The task is to find the biaxial strain in the (001) plane at which ZrHfO4 (Pc) has a band gap of 4.335 eV, to within 0.020 eV, using calculations with r2SCAN in GPAW. The calculations in this exercise can only be run at the following settings: -1.6, -0.8, 0, +0.8 and +1.6 %.

At 0 %, where we start, the calculation gives 4.450 eV. This is too high, and from a single run we cannot tell which way to go, so we make a second run at -1.6 %. It gives 4.584 eV. Fitting a straight line through the last two runs, we expect the target at about +1.37 %, so the next run is at +1.6 %, the nearest possible setting. It gives 4.297 eV. The target now lies between the results at 0 % and +1.6 %, so we try +0.8 %, which lies between them. It gives 4.377 eV. At this point the search stops without success: the settings +0.8 % and +1.6 % are adjacent, their results bracket the target of 4.335 eV, and both lie outside the tolerance. The nearest result belongs to +1.6 % and is 4.297 eV. A straight line through the two points crosses the target near +1.22 %.